### Finding the biaxial strain in the (010) plane that gives Cd2B2O5 (P-1) the wanted band gap

The target is a band gap of 2.344 eV for Cd2B2O5 (P-1), within 0.005 eV. I varied the biaxial strain in the (010) plane and calculated each setting with PBE in VASP 6.6.1. I can only run it at 0, +0.5, +1 and +1.5 %.

Starting at 0 %, I got 2.453 eV. My first run sat at the very end of the available settings. Its value came out too high. So the search can only move in one direction. I ran +1 % next. The result is 2.382 eV. A straight line through the last two runs reaches the target at about +1.54 %. The nearest available setting is +1.5 %, which gives 2.346 eV. That result meets the target within the tolerance. No further runs are needed.

For reference, this is the full list of runs in order.

| strain (%) | band gap (eV) |
|---|---|
| 0 | 2.453 |
| 1 | 2.382 |
| 1.5 | 2.346 |